# Biaxial strain in the (001) plane needed for the target maximum zone-centre phonon frequency without LO shift of FeNi (P4/mmm)

The task is to find the biaxial strain in the (001) plane giving FeNi (P4/mmm) a maximum zone-centre phonon frequency without LO shift of 229.5 cm⁻¹, to within 0.7 cm⁻¹. Runs are done with SevenNet-l3i5 in SevenNet. Runs are possible only at -2, -1, 0, +1 and +2 %.

Starting at 0 % gives 235.9 cm⁻¹. This is too high, and one run does not show which way to go, so a second run follows at +2 %. It gives 243.1 cm⁻¹. By a straight line through the last two points, the target lies near -1.8 %. At -2 %, the closest available, the result is 229.8 cm⁻¹. That lies within tolerance of the target of 229.5 cm⁻¹. The search ends after three runs.

Summary of all runs so far, in the order they were made:

| strain (%) | max. phonon at Γ, no LO shift (cm⁻¹) |
|---|---|
| 0 | 235.9 |
| 2 | 243.1 |
| -2 | 229.8 |